# Which biaxial strain in the (001) plane brings SiCO4 (P2_1) to the wanted volume per atom

Here is how I looked for the biaxial strain in the (001) plane that brings the volume per atom of SiCO4 (P2_1) to 9.869 Å³, within 0.040 Å³. All runs used PBEsol in VASP. Only -2.4, -1.2, 0, +1.2 and +2.4 % are available as settings for these runs.

The run at +1.2 % came first, with 10.076 Å³. With the current value too high, and given that stretching a crystal usually gives it more volume, the sensible next step was −1.2 %. It produced 9.718 Å³.

Going by a straight line through the last two points, about −0.2 % should hit the target. The nearest setting, 0 %, gave 9.893 Å³. With that, the target of 9.869 Å³ is met within the tolerance, and the search is done.